Which of 13 crystals of three elements has a maximum zone-centre phonon frequency without LO shift of 530 cm⁻¹, within 20 cm⁻¹? We calculate the maximum zone-centre phonon frequency without LO shift for one candidate at a time, with CHGNet 0.3.0+D3(BJ) in the chgnet package. Each candidate comes with a known mean atomic mass, listed below.

| candidate | mean atomic mass (u) |
|---|---|
| MgAgP (Pnma) | 54 |
| ScAuSn (half-Heusler) | 120 |
| MgHgI4 (P-4m2) | 122 |
| MoSeS (P-6m2) | 69 |
| AlInAs2 (R3m) | 73 |
| YPtBi (half-Heusler) | 164 |
| CoAgO2 (R-3m) | 50 |
| SrMg2N2 (P-3m1) | 33 |
| La4PtO8 (Cmmm) | 68 |
| Al2GaN3 (P3m1) | 28 |
| CdZnS2 (P3m1) | 60 |
| ZrMoO5 (Pm) | 38 |
| CsPbBr3 (cubic perovskite) | 116 |

Among crystals of three elements, a higher mean atomic mass mostly goes with a lower maximum zone-centre phonon frequency without LO shift, as earlier results show. This guides our next pick.

We start with ZrMoO5. The result is 854 cm⁻¹. We need a lower value, so we move to a higher mean atomic mass. CsPbBr3 has 116 u and gives 115 cm⁻¹. A straight line through the last two results puts the target at a mean atomic mass of about 72 u. AlInAs2 comes nearest among those left, with 73 u. It gives 237 cm⁻¹. The value falls short. We choose CoAgO2, whose mean atomic mass of 50 u is lower. The calculation yields 530 cm⁻¹. So this crystal is the one we want. The search ends.